Using GPAW 26.7.0 with HSE06@PBE, we calculate the ionisation energy of 12 films with (001) faces one at a time, until one reaches 6.81 eV within 0.10 eV. Before these calculations, the crystal structures were relaxed with r2SCAN.

Earlier calculations give the band gap of each candidate, listed below.

| candidate | crystal structure | film | band gap (eV) |
|---|---|---|---|
| MgSe(001) | rock salt | 16.3 Å | 2.78 |
| Ag4WO4(001) | I4/mmm | 4.8 Å | 2.93 |
| PtSnSe(001) | P2_13 | 12.7 Å | 0.88 |
| Si(001) | diamond | 5.4 Å, H-capped | 2.73 |
| TaAlO4(001) | P2/c | 7.3 Å | 4.86 |
| RbF(001) | rock salt | 11.5 Å | 6.79 |
| YNbO4(001) | P2/c | 10.5 Å | 5.56 |
| CaI2(001) | Pnnm | 9.1 Å | 4.79 |
| Ag2CO3(001) | P2_1/m | 9.8 Å | 2.41 |
| AgReO4(001) | I4_1/a | 8.5 Å | 3.72 |
| CsI3(001) | Pnma | 10.1 Å | 2.76 |
| CaSe(001) | rock salt | 5.9 Å | 3.66 |

The choice is guided by earlier results for films with (001) faces: where the band gap is larger, the ionisation energy is mostly higher as well.

A first run on Ag4WO4(001) yields 6.39 eV. Since the result falls short, the next pick has a larger band gap: CaSe(001) at 3.66 eV, yielding 5.49 eV. Contrary to the rule of thumb, CaSe(001) moved further from the target. Band gap alone does not decide the outcome, and we carry on. With the result too low, we turn to YNbO4(001), which has a larger band gap (5.56 eV). Result: 8.38 eV. A linear estimate based on the last two results gives a band gap of about 4.53 eV. Of the remaining crystals, CaI2(001) is closest at 4.79 eV, and its result is 6.87 eV. That matches the target of 6.81 eV, and the search among crystals stops here.